Among 13 sodium vacancies, a defect formation energy of 3.168 eV, within 0.100 eV, is sought. Each candidate is calculated in turn with PET-OMat-S in UPET. The table gives the outward shift of the neighbours of every candidate from earlier calculations.

```
candidate   crystal structure                                                               defect  mean outward shift of neighbours (Å)
Na2Cu2TeO6               C2/m                                         Na vacancy, cell of 32 atoms                                   0.1
NaAlSi                 P4/nmm                                         Na vacancy, cell of 23 atoms                                   0.0
Na5Ag3O4               I4/mmm                          Na vacancy (10-fold site), cell of 23 atoms                                   0.0
NaBiBr2F2                P4mm  Na vacancy, +2% biaxial strain in the (001) plane, cell of 23 atoms                                   0.1
NaSi2N3                Cmc2_1                                         Na vacancy, cell of 35 atoms                                   0.0
NaFeAs                 P4/nmm                                         Na vacancy, cell of 23 atoms                                   0.0
Na2MgZnAs2              P-4m2  Na vacancy, −2% biaxial strain in the (001) plane, cell of 23 atoms                                   0.0
Na2SO4                   Fddd                                         Na vacancy, cell of 41 atoms                                   0.2
NaAg2             cubic Laves                                         Na vacancy, cell of 23 atoms                                   0.0
NaLi3H4                 Pm-3m                                         Na vacancy, cell of 31 atoms                                   0.0
NaSbO3                  Fd-3m                                         Na vacancy, cell of 39 atoms                                   0.1
NaCdSb                   Pnma                                         Na vacancy, cell of 23 atoms                                   0.0
NaLiAu2Ge2               Imm2                                         Na vacancy, cell of 23 atoms                                   0.0
```

Within sodium vacancies, earlier results show outward shift of the neighbours and defect formation energy mostly rising together, a larger outward shift of the neighbours with a higher defect formation energy. This guides the search.

1. Starting with the Na vacancy in NaFeAs gives a defect formation energy of 0.643 eV.
2. The value lies below the target, so the Na vacancy in Na2Cu2TeO6 is chosen for its larger outward shift of the neighbours, 0.1 Å. It yields 3.145 eV.

This meets the target within the tolerance, so the search ends here with this crystal.